### Screening elemental crystals by bulk modulus

The task: among 13 elemental crystals, find one with a bulk modulus of 136 GPa, within 8 GPa. Each candidate is calculated in turn with SevenNet-l3i5 in SevenNet.

Each candidate has a known mean nearest-neighbour distance. These values come from earlier calculations and are listed below.

```
candidate  structure  mean nearest-neighbour distance (Å)
As             Pm-3m                                 2.73
Be               hcp                                 2.23
Ca               fcc                                 3.91
Bi             Pm-3m                                 3.28
Sn            I4/mmm                                 3.33
Ge           diamond                                 2.49
Ti            P6/mmm                                 2.70
Ir               fcc                                 2.74
Fe               bcc                                 2.46
Te            P3_121                                 2.88
Ge          I4_1/amd                                 2.69
Au               fcc                                 2.95
Ni               fcc                                 2.48
```

Among elemental crystals, a larger mean nearest-neighbour distance mostly goes with a lower bulk modulus. Earlier results show this. We use it to pick the next candidate. The first candidate is Bi. Its bulk modulus comes out at 50 GPa. Below target, so the search turns to a smaller mean nearest-neighbour distance. Te has 2.88 Å and gives 25 GPa. For Te, the value went the wrong way. So mean nearest-neighbour distance alone does not decide the result. We continue. To bring the value up, a candidate with a smaller mean nearest-neighbour distance was needed. The choice was Be, at 2.23 Å, and its result was 135 GPa. The result matches 136 GPa within the tolerance. The search among the crystals stops here.